The target was a band gap of 4.949 eV for Ba2SiO4 (Pnma), within 0.005 eV, reached by varying the pressure. The calculations used PBEsol in the unnamed plane-wave code. Runs were possible only at 0, 1.5, 3 and 6 GPa.

A first calculation at 0 GPa returned 4.888 eV. The search opened at an extreme setting. The value there was under the target, so the next run moved inward to 3 GPa, which yielded 4.948 eV. That met the target of 4.949 eV within the tolerance, which closed the search.